# WMo3S8 (Imm2): adjusting the biaxial strain in the (010) plane to reach a given in-plane stress

Our question concerns WMo3S8 (Imm2): what biaxial strain in the (010) plane brings its in-plane stress to -2.733 GPa, give or take 0.600 GPa? To find out, we run rev-vdW-DF2 calculations in Quantum ESPRESSO. The calculations in this exercise can only be run at the following settings: -2, -1, +1 and +2 %.

The first calculation, at +1 %, yields 2.677 GPa.

Since the value is too high and more stretching needs more tensile stress, there is no need to test settings on the other side. The next run, at -1 %, produces -2.867 GPa. This result is within the tolerance, which completes the search.